Among 14 crystals of space group R3m that contain selenium, one with a density of 4.879 g/cm³ within 0.100 g/cm³ is sought. Candidates are calculated one after the other with MACE-MPA-0 using MACE 0.3.16.

Values of the mean atomic mass, available beforehand for every candidate, are collected in the table below.

| candidate | mean atomic mass (u) |
|---|---|
| Mg2Zn2CdSe5 | 69 |
| LuTlTeSe | 146 |
| ZnSe | 72 |
| NaSbTeSe | 88 |
| CdSnTeSe | 109 |
| Hg4PbTe4Se | 160 |
| Hg2TeSe | 152 |
| Hg4Te2SeS | 146 |
| Zn3CdSe4 | 78 |
| Ge4Te3Se | 94 |
| ZnBeSe2 | 58 |
| MgSnSeC | 58 |
| MgCdSe2 | 74 |
| Hg2Pb2SeS3 | 124 |

As earlier results for crystals of space group R3m that contain selenium show, those with a higher mean atomic mass mostly have a higher density as well, and this relationship informs the order in which candidates are examined.

The calculation for ZnBeSe2, taken first, gives 4.671 g/cm³. The result is below the target, which points to a crystal with a higher mean atomic mass. For Mg2Zn2CdSe5, with a mean atomic mass of 69 u, the value obtained is 4.322 g/cm³. With Mg2Zn2CdSe5, the result diverged from the target in spite of the rule of thumb, which suggests that more than the mean atomic mass is involved. To raise the result, a candidate with a higher mean atomic mass is selected, namely NaSbTeSe (88 u). It yields 4.934 g/cm³. This crystal is therefore the one that was sought, and the search ends after three runs.